At which biaxial strain in the (001) plane does the band gap of La2ScAlO6 (I4/m) reach 3.37 eV, within 0.01 eV? Calculations with PBEsol in VASP answer this. The accessible settings are limited to -0.8, 0, +0.8 and +1.6 %.

The search begins at 0 %, giving 3.45 eV. Too high, with no direction known from one run. A second run at −0.8 % gives 3.37 eV. The target 3.37 eV is met within the tolerance, which ends the search after two runs.